For TiSi (Pnma), the task is to find the strain along [001] under uniaxial stress at which the volume per atom comes to 14.91 Å³, give or take 0.01 Å³. The runs were done with PBE in VASP. One thing to be aware of is that the setting cannot be varied freely. Runs are possible at -1.5, -0.75, 0, +0.75 and +1.5 % and at no other values.

Starting at −1.5 %, the value is 14.79 Å³. The current result is too low, and stretching a crystal usually gives it more volume. Putting those two together, the next setting to try was −0.75 %. It gave 14.85 Å³.

A linear estimate from the last two runs suggests 0.00 %. I ran the nearest available setting, 0 %, and got 14.91 Å³. This is close enough to the target of 14.91 Å³, and the search ends after three runs.